The pressure at which Co4Si3Ge (R3) reaches a target lattice parameter c

Calculations with PBE in VASP 6.6.1 were used to find the pressure at which Co4Si3Ge (R3) has a lattice parameter c of 7.7476 Å, within 0.0030 Å. Calculations are available only at 0, 1.5, 3 and 4.5 GPa.

At 1.5 GPa, the first calculation gave 7.7842 Å.

So far the result is too high. It is known that pressure usually shortens the lattice parameters. The search therefore moves to 4.5 GPa. There the value is 7.7488 Å. This meets the tolerance. In total, the search required two runs.